## Screening crystals of space group R3m that contain oxygen for a target volume per atom

Which of 12 crystals of space group R3m that contain oxygen has a volume per atom of 12.009 Å³? A deviation of up to 0.300 Å³ is accepted. The volume per atom is computed with SevenNet-l3i5 in SevenNet 0.13.0, for one crystal after another.

The search uses the known mean atomic mass of each candidate, given below.

```
candidate,mean atomic mass (u)
Zn3Cu2O5,40
CdCuO2,52
CuSbSeO,70
Zn3SiO5,34
Zn2In2CdO6,52
ZrTiSn2O6,47
ZnAlGaO4,32
HfPbO2F2,76
LiNbO3,30
Mg2Zn2CdO5,37
HgSiSnO,91
Mg3AlGaO6,24
```

For crystals of space group R3m that contain oxygen, earlier results show a trend. Where the mean atomic mass is higher, the volume per atom is mostly larger. The choice of candidates follows this trend.

ZnAlGaO4 is calculated first. It gives 10.653 Å³. This result is too low. The next candidate therefore has a higher mean atomic mass. It is Zn3Cu2O5, with a mean atomic mass of 40 u. Its result is 12.132 Å³. This crystal is the one that was looked for. The search ends here.